To identify a crystal with a Fermi velocity of 5.833 ×10⁵ m/s (tolerance 0.200 ×10⁵ m/s) among 8 crystals that contain platinum, HSE06 calculations were run in VASP 6.6.1 for one candidate at a time. The following table gives the mean atomic mass of each candidate, which was available beforehand.

```
candidate,structure,mean atomic mass (u)
CoPtSi,half-Heusler,94.03
AuPt,CsCl type,196.03
PtIrSi,half-Heusler,138.46
Pt2Si,antifluorite,139.41
PdPtSi,half-Heusler,109.86
AlPt3,Cu3Au type,153.06
PtRhSi,half-Heusler,108.69
NbPt,CsCl type,143.99
```

Among crystals that contain platinum, earlier results showed that the Fermi velocity was mostly lower where the mean atomic mass was higher, and candidates were chosen accordingly.

The search began with CoPtSi, which gave 10.152 ×10⁵ m/s. The value was above the target. A crystal with a higher mean atomic mass, NbPt at 143.99 u, was calculated next and yielded 5.780 ×10⁵ m/s. This crystal was therefore the one sought, and the search ended.